What biaxial strain in the (0001) plane gives WMoSe4 (P-6m2) the wanted minimum direct gap

Target for WMoSe4 (P-6m2): a minimum direct gap of 1.15 eV, within 0.02 eV. I vary the biaxial strain in the (0001) plane and calculate each setting with rev-vdW-DF2 in CP2K 2026.2. My calculations are restricted to -1.2, 0, +1.2 and +2.4 %, so the answer has to come from those runs.

The first setting I try is 0 %. Result: 1.26 eV. The value is above the target, but one point is not enough to know which way to go. At -1.2 % I get 1.38 eV. From a straight line through the last two runs the target should lie at about +1.1 %. At +1.2 %, the closest I can use, I get 1.15 eV. That is inside the tolerance, and I need no further runs.